Task: search 13 crystals that contain germanium for a band gap of 2.18 eV within 0.10 eV, running WC in ABINIT for one candidate at a time. All crystal structures had first been relaxed with PBEsol. The candidates, with their known mean atomic mass:

```
candidate   structure  mean atomic mass (u)
NiAuPdGe         P3m1                   109
GeC          wurtzite                    42
HfGeO4           Cmmm                    53
ZnGeBi2O6          R3                    65
HfTiGe2O6      P4/mmm                    47
SrTi2GeO6      P4/mmm                    35
CsGeI2Br           Cm                   108
Ge3N4           Fd-3m                    39
Si2GeSnO8        Imm2                    31
Ge2SiN4          Imma                    33
Si5Ge3PbC3       P3m1                    50
ZrSi2GeO8        Imm2                    29
Si2GeS6            C2                    36
```

Use the trend found earlier for crystals that contain germanium: a higher mean atomic mass mostly means a smaller band gap. The search begins with Si2GeSnO8, giving 2.54 eV. Too high, so the next pick has a higher mean atomic mass: GeC, 42 u, giving 2.25 eV. The search ends here: this crystal is the one sought, after two runs.